This section identifies a crystal among 10 crystals of space group P-3m1 whose minimum direct gap equals 1.688 eV within 0.080 eV. Each candidate is calculated in turn with G0W0@PBEsol in VASP 6.6.1. Before computing these values, we optimize the structures with PBEsol. The following table gives the known mean atomic mass of each candidate.

| candidate | mean atomic mass (u) |
|---|---|
| ScIn2N3 | 53 |
| Si2Ge | 43 |
| BaMg2As2 | 67 |
| Li2ZrN2 | 27 |
| CaMg2P2 | 30 |
| ScAl2BiO6 | 40 |
| ScGa2InO6 | 40 |
| Ga2InN3 | 49 |
| MgCd2F6 | 40 |
| ScInN2 | 47 |

The choice of candidates follows a trend seen in earlier results for crystals of space group P-3m1. In these, a higher mean atomic mass usually comes with a smaller minimum direct gap.

We start with CaMg2P2 and obtain a minimum direct gap of 3.248 eV. A higher mean atomic mass should lower the result, so we calculate Si2Ge, with 43 u, and find 1.705 eV. With this result inside the tolerance, the search identifies this crystal and concludes after two runs.